Here's the question. At what biaxial strain in the (010) plane does the strain normal to the plane of Ti2Ni2SiGe (P2_1/m) reach 1.181 %, within 0.100 %? We answer it with PET-OMat-S calculations in UPET. The choices are -1, -0.5, +0.5 and +1 %. Those are the only settings we can run.

At +0.5 %, the result is -0.526 %. That's our starting point. The last value was too low. We know a crystal that is stretched in a plane usually gets thinner across it. That tells us the side to search. -0.5 % is next, and it gives 0.592 %. A linear estimate from the last two runs says about -1.03 %. Closest available is -1 %. It gives 1.205 %. This one is within the tolerance. So we are finished. It took three runs.